At what share of Ge replaced by C does the lattice parameter a of Si3Ge2Sn (Cm) reach 13.3045 Å, within 0.0900 Å? Calculations with PBEsol in the unnamed code answer this. The choice of settings is fixed. Calculations can be done at 0, 25, 50 and 100 %, and at no other values.

First try: 25 %. This gives 12.8952 Å. The result is too low. One run says nothing about direction. So 50 % is tried. The result is 12.4577 Å. A straight line through the last two runs reaches the target near 2 %. The closest available setting is 0 %. It gives 13.3375 Å. This is within the tolerance. The search ends.